At which share of Ga replaced by Al does ScGa3O6 (Cm) reach a band gap of 3.833 eV, within 0.080 eV? We determine this by PBEsol calculations with the unnamed plane-wave code. For this question, only the settings 0, 33.3, 66.7 and 100 % are open to us in the runs.

At 100 %, the first calculation gives 4.294 eV. Because the opening run was made at an extreme setting and already gave a value that is too high, the search can only move in one direction. We continue with 66.7 %, which yields 3.830 eV. The target is reached within the tolerance after two runs, and the search is complete.